## A target density of states near the Fermi level sought across crystals of the CsCl type

The aim is to identify, among 14 crystals of the CsCl type, a crystal whose density of states near the Fermi level is 1.1 states/eV per atom to within 0.1 states/eV per atom. Candidates are calculated one after another with PBEsol using Elk 10.4.9. Before the present calculations, each structure was relaxed with r2SCAN. The mean atomic mass of each candidate is already known and is listed below.

```json
[
  {"candidate": "AlRu", "mean atomic mass (u)": 64.03},
  {"candidate": "LaCd", "mean atomic mass (u)": 125.66},
  {"candidate": "TaPt", "mean atomic mass (u)": 188.01},
  {"candidate": "AgW", "mean atomic mass (u)": 145.86},
  {"candidate": "AgRu", "mean atomic mass (u)": 104.47},
  {"candidate": "NbRu", "mean atomic mass (u)": 96.99},
  {"candidate": "AlCu", "mean atomic mass (u)": 45.26},
  {"candidate": "AlNi", "mean atomic mass (u)": 42.84},
  {"candidate": "AlRh", "mean atomic mass (u)": 64.95},
  {"candidate": "LaZn", "mean atomic mass (u)": 102.14},
  {"candidate": "AlPd", "mean atomic mass (u)": 66.70},
  {"candidate": "ScRu", "mean atomic mass (u)": 73.01},
  {"candidate": "ZrRu", "mean atomic mass (u)": 96.15},
  {"candidate": "BaZn", "mean atomic mass (u)": 101.36}
]
```

The choice of candidate is guided by earlier results for crystals of the CsCl type: where the mean atomic mass is higher, the density of states near the Fermi level is mostly higher as well.

AlCu is taken first. Its density of states near the Fermi level comes out as 0.3 states/eV per atom. Since the result is below target, AgRu is chosen for its higher mean atomic mass of 104.47 u. It gives 1.5 states/eV per atom. A linear estimate from the last two results places the target near a mean atomic mass of 84.73 u. The closest remaining candidate is ZrRu, at 96.15 u, which yields 0.3 states/eV per atom. This result is too low. A crystal with a higher mean atomic mass is therefore next. This is LaZn, with a mean atomic mass of 102.14 u. It gives 1.1 states/eV per atom. The result is close enough to 1.1 states/eV per atom, so this is the crystal that was looked for. The search took four runs.